Locating the pressure at which HfCdB2O6 (R-3) attains a prescribed mean nearest-neighbour distance

This section follows a search for the pressure that gives HfCdB2O6 (R-3) a mean nearest-neighbour distance of 1.549 Å, within 0.001 Å, the mean nearest-neighbour distance being calculated with SevenNet-0 in SevenNet. At our disposal are runs at the settings 0, 1.5, 3, 4.5 and 6 GPa and at no others, and it is within this set that the answer has to be found.

At 0 GPa, the starting point, the result is 1.555 Å.

It is known that pressure usually brings the atoms closer together. With the current value too high, this fixes the side on which the search must continue, and the run with 3 GPa returned 1.549 Å.

The value is within the tolerance, so the search stops at this point.